## Share of W replaced by Ta as a handle on the volume per atom of PtW3 (Pm-3n)

The goal is to find the share of W replaced by Ta at which the volume per atom for PtW3 (Pm-3n) comes to 17.6 Å³, within 0.1 Å³. I ran BEEF-vdW calculations in VASP at several settings. Only 0, 16.7, 66.7, 83.3 and 100 % are available as settings for the runs, so intermediate values can't be checked directly.

The first setting tried is 0 %, which gives 16.1 Å³.
That first value was too low, and because it came from the setting at the edge of the range, there's just one direction left to try. 66.7 % came next and gave 17.1 Å³.
That moved the right way but not far enough, so the next run is further on, at 83.3 %. It gives 17.3 Å³.
The value moved towards the target without reaching it, so 100 %, further along, is next. It comes out at 17.6 Å³.
That's within the tolerance, so the search is done.